At what biaxial strain in the (111) plane does the Drude plasma energy of ScAl3 (Cu3Au type) reach 5.88 eV, to within 0.01 eV? Calculations with r2SCAN in the unnamed plane-wave code answer the question. The calculations can only be run at a fixed set of settings, however: 0, +0.8, +1.6 and +2.4 %.

We begin at +2.4 %, which yields 5.80 eV.
The search began at an extreme setting, and the result came out too low. That leaves settings on one side only. Trying +0.8 % next gives 5.88 eV.
That is within the tolerance, so the search stops here.